Search over biaxial strain in the (001) plane for the wanted volume per atom of Sc8Al2GaInN12 (P-1)

For Sc8Al2GaInN12 (P-1), we are looking for the biaxial strain in the (001) plane that gives a volume per atom of 10.26 Å³ within 0.04 Å³. Each run is a PBE calculation in VASP. We can carry out the calculations at -4.5, -3, -1.5 and 0 %, and at no other settings.

First up is the run at 0 %, which gives 11.02 Å³. Our current value is too high, and stretching a crystal usually gives it more volume. That tells us which side to search, so the next setting was -3 %, giving 10.50 Å³. A linear estimate from the last two runs points to about -4.4 %. The nearest available setting is -4.5 %, and it gives 10.25 Å³. With 10.25 Å³ at -4.5 %, the target of 10.26 Å³ is met, and we stop there after three runs.

Here are all the runs so far, in the order they were made.

| strain (%) | volume per atom (Å³) |
|---|---|
| 0 | 11.02 |
| -3 | 10.50 |
| -4.5 | 10.25 |